# Which of the crystals of space group P6/mmm reaches the target elastic constant C11

Using PET-OMat-S in UPET, we calculate the elastic constant C11 of 11 crystals of space group P6/mmm one by one until one reaches 570.07 GPa within 20.00 GPa.

Earlier calculations give the mean nearest-neighbour distance of each candidate, as the table lists.

| candidate | mean nearest-neighbour distance (Å) |
|---|---|
| BaTiGa4 | 2.7474 |
| ScNi3B2 | 2.2015 |
| ScFe3B2 | 2.2043 |
| EuCo3Ag2 | 2.6733 |
| DyLuIr6B4 | 2.3681 |
| NbB2 | 2.0179 |
| ThCu2 | 2.7057 |
| YMg3Si2 | 2.8144 |
| TaB2 | 2.0094 |
| VB2 | 1.9201 |
| LaCu3Sn2 | 2.7821 |

Earlier results for crystals of space group P6/mmm show that those with a larger mean nearest-neighbour distance mostly have a lower elastic constant C11. This guides the choice of candidates.

The first candidate is ScNi3B2, and its elastic constant C11 comes out as 335.41 GPa. Too low. The next candidate, VB2, has a smaller mean nearest-neighbour distance (1.9201 Å) and yields 659.25 GPa. A linear estimate from the last two results suggests a mean nearest-neighbour distance of about 1.9976 Å. Among those left, TaB2 is nearest, at 2.0094 Å. Its result is 593.91 GPa. A linear estimate from the last two results suggests a mean nearest-neighbour distance of about 2.0420 Å. Among those left, NbB2 is closest with 2.0179 Å. Its result is 563.91 GPa. This crystal is the one the search looks for, so it ends here.